For W (bcc), the share of W replaced by Au giving a mean nearest-neighbour distance of 2.7817 Å, within 0.0050 Å, was sought. The runs used r2SCAN in VASP. Runs were available for 0, 25, 50, 75 and 100 %, and only for these.

At 0 %, the starting point, the result was 2.7480 Å. Next came 25 %, which gave 2.7697 Å. It was chosen because the first run, made at an extreme setting, had given a value that was too low, leaving settings on one side only. A linear estimate from the last two runs put the target at about 39 %. The run was made at 50 %, the closest setting available, and gave 2.7832 Å. Since this met the target within the tolerance, the search was complete after three runs.